Finding the right biaxial strain in the (001) plane for a chosen mean nearest-neighbour distance in ZrO2 (P2_1/c)

At which biaxial strain in the (001) plane does the mean nearest-neighbour distance of ZrO2 (P2_1/c) reach 2.10 Å, within 0.01 Å? Calculations with PBE in VASP can answer this. Runs were possible at a fixed set of settings only. These were -3, -1.5, 0, +1.5 and +3 %.

The first run is at +3 %. It gives 2.14 Å. It is known that stretching a crystal usually moves its atoms apart. With the value too high, the search turns to 0 %. The result there is 2.10 Å. That meets the target of 2.10 Å, so the search is over.